## Screening crystals of four elements for a target Young's modulus

Which of 10 crystals of four elements has a Young's modulus of 224.9 GPa, within 7.0 GPa? I calculate the Young's modulus candidate by candidate with PBEsol in the unnamed code. Earlier calculations give the following mean nearest-neighbour distance for the candidates.

| candidate | structure | mean nearest-neighbour distance (Å) |
|---|---|---|
| V3Al2WC2 | P3m1 | 2.19 |
| Y2Au2SO3 | Pm | 2.11 |
| TiAlCoRh | P4mm | 2.53 |
| Hg3TeSeS | P3m1 | 2.64 |
| YBi2ClO4 | P4/mmm | 2.38 |
| Ga5SbAs2P2 | Imm2 | 2.43 |
| TaNbGa2O8 | P2 | 1.92 |
| InAgSeS | P3m1 | 2.72 |
| K2MgZnF6 | Fm-3m | 2.17 |
| Ge3TeSeS | Cm | 2.61 |

I guide the choice by a trend seen in earlier results for crystals of four elements: those with a larger mean nearest-neighbour distance mostly have a lower Young's modulus.

1. My first calculation is for Ga5SbAs2P2. It gives 107.1 GPa.
2. Too low. The next candidate has a smaller mean nearest-neighbour distance: Y2Au2SO3 (2.11 Å). The result is 61.1 GPa.
3. For Y2Au2SO3, the value went the wrong way, contrary to the rule of thumb, so the mean nearest-neighbour distance does not decide everything. I go on. With the result below the target, I go to a smaller mean nearest-neighbour distance and calculate TaNbGa2O8 (1.92 Å). It gives 221.9 GPa.

The result is close enough to 224.9 GPa, so this crystal is my answer.